# Crystals of three elements screened for a given volume per atom

Calculations with PET-OMAD-S in UPET 0.3.1 were run one candidate at a time to find which of 14 crystals of three elements had a volume per atom of 24.315 Å³, within 0.700 Å³.

The known mean atomic mass of each candidate is given below.

| candidate | mean atomic mass (u) |
|---|---|
| La6MgSi (P4/mmm) | 111 |
| NbSnS2 (P6_3/mmc) | 69 |
| TiSnN2 (Ima2) | 49 |
| HfCo6Ge6 (P6/mmm) | 74 |
| AlInP2 (F-43m) | 51 |
| B2SbN (P-4m2) | 39 |
| MgCdSe2 (P6_3mc) | 74 |
| Sn8Te7S (Pmmm) | 117 |
| KSbO3 (Fd-3m) | 42 |
| NiPtSi2 (Pm) | 77 |
| B4PN3 (Cm) | 15 |
| CdSn2As2 (R-3m) | 100 |
| GePb2C (R3m) | 125 |
| BaGe2Sn (Cmcm) | 100 |

The choice of the next candidate followed earlier results for crystals of three elements, in which a higher mean atomic mass was mostly accompanied by a larger volume per atom. The calculation for the first candidate, La6MgSi, gave 29.477 Å³. With the result too high, we chose NiPtSi2, whose mean atomic mass of 77 u was lower. Its calculation gave 13.391 Å³. With the result too low, we chose CdSn2As2, whose mean atomic mass of 100 u was higher. Its calculation gave 24.001 Å³. This was the crystal in question, found after three runs.